At which thickness of a film with (110) faces does LaB5C (P4mm) have a surface energy of 2.270 J/m², to within 0.010 J/m²? We address this with PET-MAD-S 1.6 calculations in UPET 0.3.1. Only the settings 5.9, 8.8, 11.8 and 14.7 Å were available for the runs.

Run one is at 11.8 Å, with a result of 2.065 J/m². The target is higher than this. A second point at 5.9 Å is taken to find the direction. It returns 2.277 J/m². The target is reached at 5.9 Å, with 2.277 J/m². In total, two runs were made.